At which pressure does the lattice parameter c of K2ReCl2F4 (P4/mmm) equal 9.023 Å, within 0.070 Å? PBE calculations in SIESTA 5.4.2 are used to answer this. Runs are available at 0, 3, 4.5 and 6 GPa and at no intermediate or further settings.

The run at 0 GPa is the first and gives 10.534 Å.

It is known that pressure usually shortens the lattice parameters. With the current value too high, this points to 4.5 GPa as the next setting. The run gave 9.275 Å.

A linear estimate based on the last two runs gives 5.4 GPa. This is rounded to the nearest available setting, 6 GPa, which gives 9.037 Å.

The result is within the tolerance, which ends the search. In total, three runs were needed.

All runs described above are summarised in the following table in chronological order.

\begin{tabular}{lr}
\hline
pressure (GPa) & c (Å) \\
\hline
0 & 10.534 \\
4.5 & 9.275 \\
6 & 9.037 \\
\hline
\end{tabular}